Finding a target surface energy within films with (10-11) faces

Which of 11 films with (10-11) faces has a surface energy of 1.56 J/m², within 0.06 J/m²? I calculate the surface energy with PBE in VASP 6.6.1, one candidate at a time.

For each candidate, the mean nearest-neighbour distance is available from earlier calculations:

| candidate | crystal structure | film | mean nearest-neighbour distance (Å) |
|---|---|---|---|
| Sn4P3(10-11) | R-3m | 3.5 Å | 2.68 |
| NaIn2(10-11) | P6/mmm | 8.3 Å | 3.14 |
| Rb2O(10-11) | R-3m | 10.9 Å | 2.72 |
| Al2S3(10-11) | R-3c | 7.5 Å | 2.35 |
| Mg3Cd(10-11) | P6_3/mmc | 14.9 Å | 3.08 |
| Ga2O3(10-11) | R-3c | 8.4 Å | 1.87 |
| CaZn2Sb2(10-11) | P-3m1 | 3.5 Å | 2.79 |
| GeBi2Te2S2(10-11) | R-3m | 3.5 Å | 2.66 |
| AlGaO3(10-11) | R-3 | 8.1 Å | 1.82 |
| Lu2O3(10-11) | P-3m1 | 10.9 Å | 2.10 |
| Hf2P2S(10-11) | P-3m1 | 6.2 Å | 2.46 |

In earlier results for films with (10-11) faces, the surface energy mostly falls as the mean nearest-neighbour distance rises, so a larger mean nearest-neighbour distance points to a lower surface energy. I picked candidates on that basis.

I start with Mg3Cd(10-11), whose surface energy comes out at 0.72 J/m². To bring the value up, I pick Hf2P2S(10-11), with a smaller mean nearest-neighbour distance (2.46 Å), and get 0.87 J/m². That is too low, so I take a crystal with a smaller mean nearest-neighbour distance next: Ga2O3(10-11), with 1.87 Å. It gives 1.15 J/m². The result is too low. I move to a smaller mean nearest-neighbour distance and try AlGaO3(10-11) (1.82 Å), which gives 1.58 J/m². It matches the target of 1.56 J/m², so the search ends with this crystal.